### Effective hole mass of crystals of space group I4mm: search for a target value

The effective hole mass was to come to 0.984 mₑ, within 0.040 mₑ, for one of 13 crystals of space group I4mm. The candidates were calculated singly with r2SCAN in VASP 6.6.1. Earlier calculations had already given the minimum direct gap of every candidate. These values are listed below.

```
candidate    minimum direct gap (eV)
HfTiPb2O6                        3.0
Ba4BiPO                          0.9
LaScCdO4                         2.1
Ca3HfGeO7                        4.1
Sc4AlIn2N7                       0.6
HfGeN2O                          1.3
LaLuMgO4                         3.5
SnPb2Se2S                        0.3
SrTi2PbO6                        2.5
Sr2Ca2BiSbO                      1.3
Ba4BiPS                          1.0
BaSrCa2Sb2O                      1.0
Sc4GaIn2N7                       0.7
```

The choice was guided by earlier results for crystals of space group I4mm, in which a larger minimum direct gap mostly went with a larger effective hole mass.

Ba4BiPS came first and gave an effective hole mass of 0.712 mₑ.

The result was too low. Next came Sr2Ca2BiSbO, with a larger minimum direct gap of 1.3 eV, which gave 0.272 mₑ.

With Sr2Ca2BiSbO, the result moved away from the target despite its minimum direct gap. The rule of thumb did not hold here, and the search went on. Since the value fell short of the target, SrTi2PbO6, with its larger minimum direct gap of 2.5 eV, was taken next, giving 0.993 mₑ.

The crystal sought had been found, after three runs.